You wanted to know what biaxial strain in the (001) plane brings the maximum zone-centre phonon frequency without LO shift of NbAs (I4_1md) to 256.4 cm⁻¹, give or take 2.0 cm⁻¹. I ran PBEsol calculations in VASP 6.6.1 to find out. Bear in mind that the only settings available for runs are -2, -1, 0, +1 and +2 %.

The first run, at +2 %, gave 253.1 cm⁻¹.

The first run used a setting at one end of the range, and its result was too low. That leaves only the settings on one side, so I tried +1 % next, which gave 261.1 cm⁻¹.

So the search ends without a match. The target, 256.4 cm⁻¹, falls between the results for the neighbouring settings +1 % and +2 %, and neither is within the tolerance. The closest result is 253.1 cm⁻¹, for +2 %. On a straight line between the two, the target would be met at about +1.6 %.